The biaxial strain in the (001) plane that gives CoSi2 (fluorite) a chosen mean nearest-neighbour distance

At which biaxial strain in the (001) plane does the mean nearest-neighbour distance of CoSi2 (fluorite) come to 2.2804 Å, within 0.0006 Å? Calculations with LDA in CP2K 2026.2 answer this. Runs are possible at -1, -0.5, 0, +0.5 and +1 % only.

The first run, at 0 %, gives 2.2835 Å.

The value so far is too high. Since stretching a crystal usually moves its atoms apart, the search moves to -1 %, which gives 2.2779 Å.

The last two runs, joined by a straight line, point to about -0.55 %. The search takes -0.5 %, the nearest available, and obtains 2.2806 Å.

With this result inside the tolerance, the search concludes after three runs.